# Choosing the biaxial strain in the (001) plane that gives ZnAl2O4 (spinel) a wanted band gap

The task is to find the biaxial strain in the (001) plane that gives ZnAl2O4 (spinel) a band gap of 3.99 eV. The result may differ from the target by 0.01 eV. Each run uses PBE+D3(BJ) in CP2K. The crystal structures had been relaxed beforehand with a different method, PBE. Runs can be carried out at -2.4, -1.6, -0.8 and 0 % and at no other settings.

A first calculation at 0 % yields 3.84 eV.

The first run was made at a setting at one end of the range, and its value was too low, so only settings on one side remain. The next run therefore uses -0.8 %, which gives 3.89 eV.

A straight line through the last two runs reaches the target at about -2.40 %. The nearest available setting is -2.4 %. It gives 3.99 eV.

This is within the tolerance of the target. The search stops here.